### Biaxial strain in the (0001) plane as a control on the volume per atom of Zn2CdS3 (P3m1)

At which biaxial strain in the (0001) plane would the volume per atom of Zn2CdS3 (P3m1) come to 22.454 Å³, within 0.070 Å³? We answered this with PBE runs in GPAW. Runs were possible only at -2.4, -1.2, 0, +1.2 and +2.4 %.

We started at 0 %, which gave 21.972 Å³.

So far the value had been too low. As stretching a crystal usually gives it more volume, the search continued at +2.4 %, where the result was 22.678 Å³.

A straight line through the last two runs reached the target at about +1.6 %. The nearest available setting was +1.2 %, which gave 22.320 Å³.

The search ended without a match. +1.2 % and +2.4 % were adjacent settings whose results bracketed 22.454 Å³, yet both fell outside the tolerance. +1.2 % came closest with 22.320 Å³. Linear interpolation put the target at roughly +1.6 %.

The table below lists all runs described above, in the order in which they were made.

| strain (%) | volume per atom (Å³) |
|---|---|
| 0 | 21.972 |
| 2.4 | 22.678 |
| 1.2 | 22.320 |